A target minimum direct gap among crystals that contain phosphorus

We search 15 crystals that contain phosphorus for a minimum direct gap of 0.381 eV within 0.080 eV, calculating each candidate separately with r2SCAN+D3(BJ) in VASP. The crystal structures come from an earlier relaxation with PBE.

The table below lists the mean atomic mass of each candidate, which is already known.

```
candidate   structure  mean atomic mass (u)
AlGa3In3P7        R3m                    57
Ga4As3P         I-42m                    67
Al7InP4N4          Cm                    30
Al3AsP2         I-4m2                    36
Al2Ga3P5          R3m                    42
In3AsP2          C222                    80
Ga3SbAsP           Cm                    73
AlPO4            P2_1                    20
GaInAsP          Pmm2                    73
InP          wurtzite                    73
Al2AsP           P3m1                    40
Al3InSb2P2         Pm                    63
AlGaIn2P4        P3m1                    56
Ga3As2P          P3m1                    65
In2AsP           Pmm2                    84
```

Earlier results for crystals that contain phosphorus show that those with a higher mean atomic mass mostly have a smaller minimum direct gap. This guides the choice among the candidates.

For Al2Ga3P5, the first candidate, the calculation yields 2.155 eV. To bring the value down, the next candidate is Ga3As2P, with a higher mean atomic mass of 65 u. It gives 0.963 eV. Since the value is too high, we move to a higher mean atomic mass and calculate Ga3SbAsP (73 u), which yields 0.506 eV. That is too high, so the next candidate has a higher mean atomic mass: In3AsP2, at 80 u. It gives 0.515 eV. The result for In3AsP2 moves away from the target, against the rule of thumb, so the mean atomic mass is not all that counts. To bring the value down, the next candidate is In2AsP, with a higher mean atomic mass of 84 u. It gives 0.324 eV. This crystal reaches the target of 0.381 eV within the tolerance, and the search stops.